Target: a mean nearest-neighbour distance of 1.9467 Å (tolerance 0.0009 Å) for YAl2GaN4 (P3m1), to be reached by adjusting the strain along [0001] under uniaxial stress. Method PBE, code VASP 6.6.1. No settings other than -3, -2, -1 and 0 % can be run.

At 0 %, the result is 1.9586 Å. Value too high. The correction follows from the fact that stretching a crystal usually moves its atoms apart, so -1 % is run next and gives 1.9526 Å. The last two results, joined by a straight line, reach the target at about -2.0 %. At -2 %, the nearest available setting, the result is 1.9467 Å. That meets the target of 1.9467 Å. Search complete.